# BaO (rock salt): tuning the Debye temperature through the share of O replaced by Se

The question is this. At which share of O replaced by Se does the Debye temperature of BaO (rock salt) reach 221.62 K, within 4.00 K? Calculations with PBE in VASP will answer it. Runs are possible at 0, 25, 75 and 100 %, and at no other setting.

A first calculation at 0 % yields 292.24 K. The value from the first run is too high. That run used the outermost setting, so nothing lies further in that direction. We therefore turn to 25 %, and obtain 264.27 K. A straight line through the two latest results suggests about 63 %. Since 75 % is the nearest setting, we run there. It gives 222.46 K. This lies within the tolerance of the target, so the search ends.